# Target mean nearest-neighbour distance of Sc3In2N5 (R-3m) and the corresponding pressure

Calculations with PET-OMat-S in UPET were used to find the pressure at which Sc3In2N5 (R-3m) attains a mean nearest-neighbour distance of 2.248 Å, within 0.002 Å. Only the values 0, 2, 4 and 8 GPa can be sampled in the calculations.

The first run, at 2 GPa, gave 2.271 Å. Because pressure usually brings the atoms closer together, a value that is too high indicates on which side the next setting should lie. Accordingly, 8 GPa was tried, with a result of 2.248 Å. As this falls within the tolerance, no further settings were examined.